### Searching crystals that contain vanadium for a target formation energy

Which of 15 crystals that contain vanadium has a formation energy of -0.25 eV/atom, within 0.04 eV/atom? To find out, I calculated the formation energy with MACE-MPA-0 in MACE for one candidate after another.

The table below lists the volume per atom of each candidate, taken from earlier calculations.

```
candidate   structure  volume per atom (Å³)
Ta2NbVC2N2       P3m1                10.782
ZrVN           Pmn2_1                13.214
VCrB4            Immm                 7.619
Ca3VAs2C        P-6m2                21.875
NbVCN            Pmm2                10.214
HfV         CsCl type                18.145
TaVN2            Amm2                 9.906
TaVMoC3          P3m1                10.297
NbVSiC         P4/mmm                12.611
VNiSi4           R-3m                14.125
VMo2Si5Ge          Cm                13.515
ZrNbVN3          I4mm                10.922
V2Al         P4_2/mnm                13.945
V7Ru            Im-3m                13.497
V3Pt            Pm-3n                13.884
```

I chose candidates using a trend from earlier results for crystals that contain vanadium. Within this group, a larger volume per atom is mostly accompanied by a higher formation energy. I calculated TaVN2 first. The result was -0.97 eV/atom. That is too low, so I moved to a crystal with a larger volume per atom: HfV, at 18.145 Å³. It gave 0.18 eV/atom. A straight line through the last two results puts the target at a volume per atom of about 15.064 Å³. Of the candidates left, VNiSi4 comes nearest with 14.125 Å³, and it gave -0.24 eV/atom. This crystal is the one I was looking for, so the search ends here.